Calculations with PBE in VASP, made for one candidate at a time, are to find which of 10 crystals of space group P6_3mc that contain selenium has a density of 4.251 g/cm³, within 0.100 g/cm³. The candidates and their known mean atomic masses are as follows.

```
candidate	mean atomic mass (u)
CdPbSeS	107.7
MgSe	51.6
Zn2SeS	60.4
MgHgSe2	95.7
ZnHgSe2	106.0
Hg2SeS	128.1
CdHSeCl	57.0
MgCdSe2	73.7
ZnCdSe2	83.9
Cd2SeS	84.0
```

For crystals of space group P6_3mc that contain selenium, previous results indicate that the density is mostly higher where the mean atomic mass is higher. The search uses this to select candidates. First, CdPbSeS is calculated. Its density comes out as 6.024 g/cm³. The result is too high. The next candidate therefore has a lower mean atomic mass: MgCdSe2, at 73.7 u, which gives 4.314 g/cm³. This crystal is therefore the one sought, and the search ends.